### Searching crystals of space group Imm2 that contain oxygen for a chosen effective electron mass

To find which of 13 crystals of space group Imm2 that contain oxygen reached an effective electron mass of 0.79 mₑ, within 0.05 mₑ, candidates were calculated singly with PBE in Quantum ESPRESSO.

Previous calculations supplied the starting point, namely the minimum direct gap of each candidate, listed here.

```
candidate	minimum direct gap (eV)
ScTa2AlO8	2.83
YNbO4	3.98
ScAlBi2O6	2.16
SrCaZr2O6	3.74
BaHfAl2O6	3.94
LuScTa2O8	3.54
NaNO2	2.64
HfAl2PbO6	3.42
CaHfAl2O6	4.25
MgZn6O7	0.91
Ti2Pb4Sb2O13	2.00
SrZrAl2O6	3.51
BaSrTi2O6	2.20
```

For crystals of space group Imm2 that contain oxygen, earlier results suggested that a larger minimum direct gap usually meant a larger effective electron mass, so the search followed that lead.

The search began with ScAlBi2O6, which gave 0.67 mₑ.

Too low, and the search moved to a larger minimum direct gap, choosing BaSrTi2O6 (2.20 eV), which gave 0.77 mₑ.

With that result, the search had found its crystal after two runs.